## Finding the strain along [110] under uniaxial stress for a target density in BaSn2PbO6 (P4/mmm)

We look for the strain along [110] under uniaxial stress at which BaSn2PbO6 (P4/mmm) has a density of 8.13 g/cm³. A deviation of up to 0.01 g/cm³ is accepted. The calculations use PBEsol in Quantum ESPRESSO 7.5. We can run calculations at the following settings only: -1.6, -0.8, 0, +0.8 and +1.6 %.

The first setting tried is 0 %. The calculation gives 8.16 g/cm³. The last value was too high. It is known that stretching a crystal usually lowers its density. We therefore try +1.6 %. With this setting the result is 8.10 g/cm³.

A linear estimate from the last two runs puts the target near +0.80 %. The closest setting that can be used is +0.8 %. The run there gives 8.13 g/cm³. That meets the target of 8.13 g/cm³. No further runs are needed.